### Determination of the share of Mg replaced by Ca that yields a prescribed lattice parameter c in MgH2 (rutile)

A sequence of runs with PBEsol in VASP is carried out to identify the share of Mg replaced by Ca at which the lattice parameter c of MgH2 (rutile) equals 3.19 Å within 0.03 Å. The settings considered here are restricted to 0, 25, 50 and 100 %.

The first run, at 100 %, yields 3.65 Å. The first calculation used the setting at one end of the range and gave a value above the target. The search was accordingly restricted to the remaining side, where 25 % yielded 3.18 Å. With this value, the target of 3.19 Å is met within the tolerance, so the search was ended after two runs.